Finding the pressure that gives AlB3N4 (Pmm2) the wanted band gap

We look for the pressure that gives AlB3N4 (Pmm2) a band gap of 4.745 eV, within 0.010 eV. Each run is a GLLB-SC calculation in GPAW 26.7.0. The structures used here come from an earlier relaxation with PBE+D3(BJ), which is another method. Pick the setting from this list: 0, 1.5, 3 and 4.5 GPa. Other values cannot be run.

First we calculate at 0 GPa. This gives 4.957 eV. The first setting was at the edge of the range. Its result is too high. The remaining settings all lie on one side of it. Next comes 1.5 GPa, which gives 4.840 eV. We draw a straight line through the last two results. It meets the target at about 2.7 GPa. We run at 3 GPa, the closest setting we have, and get 4.744 eV. This is within the tolerance, so the search ends.